Goal: find, among 9 crystals that contain indium, a crystal whose band gap is 0.69 eV give or take 0.03 eV. Method: vdW-DF, code: SIESTA, one crystal per run. Keep in mind that the geometries were taken from an r2SCAN relaxation done beforehand.

The candidates and their known mean atomic mass are listed in the table below.

```
candidate     structure  mean atomic mass (u)
RbIn6Au4          P-6m2                   142
ScInO3              R3c                    42
GaInAg2O4          C2/m                    58
GaInAu2O4          C2/m                    80
AlGa3InAs4P          Cm                    68
InAu3Sb2         I4/mmm                   158
GaIn3P4              Cm                    67
GaInCu2O4          C2/m                    47
AlGa2In2As4P         Cm                    73
```

For crystals that contain indium, earlier results show a band gap that is mostly smaller where the mean atomic mass is higher. We let this guide which candidate to try.

1. For GaInAu2O4, the first candidate, the band gap is 0.00 eV.
2. Too low. The next candidate is GaInCu2O4, with a lower mean atomic mass of 47 u, and it gives 0.69 eV.

This is within the tolerance, so the search ends with this crystal after two runs.